### Identifying, among crystals that contain tellurium, a crystal with the required formation energy

There are 12 crystals that contain tellurium to choose from, and the aim is a formation energy of -0.742 eV/atom, within 0.030 eV/atom. Each candidate's formation energy is computed separately at the PBEsol level in the unnamed code. For each candidate, the mean atomic mass is available beforehand, as shown below.

```json
[
  {"candidate": "Mg5TeSe4 (I-4m2)", "mean atomic mass (u)": 56.5},
  {"candidate": "ReTeS (F-43m)", "mean atomic mass (u)": 115.3},
  {"candidate": "ZnCoTe2 (P-4m2)", "mean atomic mass (u)": 94.9},
  {"candidate": "MgZn3Te4 (P6_3mc)", "mean atomic mass (u)": 91.4},
  {"candidate": "Mg5ZnTe6 (P-31m)", "mean atomic mass (u)": 79.4},
  {"candidate": "BeCu2GeTe2Se2 (C2)", "mean atomic mass (u)": 77.7},
  {"candidate": "Zn4HgTe2Se3 (R3m)", "mean atomic mass (u)": 95.4},
  {"candidate": "GaAgTeSe (I2_12_12_1)", "mean atomic mass (u)": 96.0},
  {"candidate": "CuPbTe2 (P4/mmm)", "mean atomic mass (u)": 131.5},
  {"candidate": "Cu2HgGeTeSeS2 (Cm)", "mean atomic mass (u)": 83.9},
  {"candidate": "Cd2Hg2TeSe3 (Pm)", "mean atomic mass (u)": 123.8},
  {"candidate": "Zn6TeS5 (C2)", "mean atomic mass (u)": 56.7}
]
```

In earlier results for crystals that contain tellurium, the mean atomic masses and formation energies have mostly risen together, a higher mean atomic mass usually meaning a higher formation energy. The selection follows this pattern.

For GaAgTeSe, the first crystal calculated, the formation energy is -0.305 eV/atom.

The next candidate, Zn6TeS5, has a lower mean atomic mass, namely 56.7 u, since the last result was too high. Its value is -0.730 eV/atom.

The target of -0.742 eV/atom is matched to within the tolerance, and the search among the crystals stops here.